### Finding the strain along [0001] under uniaxial stress at which CuPt (R-3m) reaches a given Fermi velocity

The task is to find the strain along [0001] under uniaxial stress for which the Fermi velocity of CuPt (R-3m) equals 6.99 ×10⁵ m/s, allowing 0.02 ×10⁵ m/s. Runs are done with WC in Elk. Structures were relaxed beforehand with PBE. Calculations are limited to the settings -1, 0, +1 and +2 %.

At 0 % the result is 7.14 ×10⁵ m/s.

The value is too high, but a single run gives no direction. Tried -1 % next and got 6.99 ×10⁵ m/s. Inside the tolerance, so search finished. Total: two runs.